**Search over share of Sn replaced by Ge for a chosen mean nearest-neighbour distance of Sn2Sb (P2)**

At which share of Sn replaced by Ge does the mean nearest-neighbour distance of Sn2Sb (P2) reach 2.9922 Å, within 0.0100 Å? I answer this with PET-OMAD-S calculations in UPET 0.3.1. Calculations can be run at 0, 12.5, 62.5, 87.5 and 100 %, but not at values in between or beyond these.

Starting at 0 %, I get 3.0366 Å.

Because the first run, at the end of the range, gave a value that was too high, I could only move in one direction. I chose 12.5 % and obtained 2.9874 Å.

The value is within the tolerance, which completes the search in two runs.

By interpolation between runs, the setting for exactly 2.9922 Å is about 11.3 %.